We look for the biaxial strain in the (111) plane that brings the band gap of ZnO (zinc blende) to 1.70 eV, with a tolerance of 0.02 eV, using G0W0@PBE calculations in VASP 6.6.1. Before these calculations, all structures were relaxed using PBEsol. The runs are restricted to 0, +1.5, +3 and +4.5 %, and no other settings can be used.

At 0 %, the first calculation gives 1.80 eV. At the extreme setting the value is too high. With no setting further out to try, the search has to continue on the opposite side, and +1.5 % is the next candidate. Its result is 1.70 eV. As this falls within the tolerance, we stop the search, having made two runs in total.